Pressure as a control on the lattice parameter b of GaInSbAs (Pmm2)

We ask at which pressure the lattice parameter b of GaInSbAs (Pmm2) reaches 4.353 Å, within 0.007 Å, and answer this with PBE calculations in VASP. Calculations are available only at the following settings: 0, 1.5, 3, 4.5 and 6 GPa.

Starting at 0 GPa, the result is 4.396 Å. The current value is too high, and the physics offers a clear guide here: pressure usually shortens the lattice parameters. Following this, the search turns to 1.5 GPa, where the value is 4.353 Å. That result is close enough to the target, so no further runs are needed. In total the search took two runs.